At which pressure does the lattice parameter b of Al3InP4 (Pm) reach 3.905 Å, within 0.001 Å? Calculations with PBEsol in VASP can answer this. Runs were possible at a fixed set of settings only. These were 0, 0.5, 1 and 1.5 GPa.

A first calculation at 0.5 GPa gives 3.920 Å.

The search tries 1.5 GPa next and gets 3.905 Å. The reason for this choice is simple. The value was too high, and pressure usually shortens the lattice parameters.

The target is reached, and the search ends after two runs.